### Screening crystals that contain iron by their maximum atomic spin moment

Which of these 13 crystals that contain iron has a maximum atomic spin moment of 3.688 μB, within 0.100 μB? The maximum atomic spin moment is calculated for one candidate at a time with LDA in CP2K. The geometries used here had been relaxed with PBE first. Here is the density of states near the Fermi level of each candidate, from earlier calculations.

```
candidate   structure  DOS within 0.2 eV of the Fermi level (states/eV per atom)
MgFeB4         P6/mmm                                                      0.389
Fe3Co           Fm-3m                                                      0.472
V3Fe3Sn2        P-6m2                                                      0.799
Fe2CoNi          P2/m                                                      0.982
Fe2NiCu        P4/mmm                                                      0.768
CrFeO3            R32                                                      1.726
Fe4N            P-43m                                                      1.063
AlFe        CsCl type                                                      1.122
Mn2FeSn          Ama2                                                      1.066
MgFeO2           R-3m                                                      0.434
Mn3GaFe3Ge       P4mm                                                      0.928
FeO         rock salt                                                      0.671
Cr3Fe3Sn2       P-6m2                                                      1.804
```

Among crystals that contain iron, a higher density of states near the Fermi level has mostly gone with a smaller maximum atomic spin moment in earlier results. That guides the choice here.

1. The first candidate is Mn2FeSn. Its maximum atomic spin moment comes out at 2.470 μB.
2. Since the result is too low, we turn to FeO, which has a lower density of states near the Fermi level (0.671 states/eV per atom). It gives 3.698 μB.

That fits the target of 3.688 μB. The crystal is found after two runs.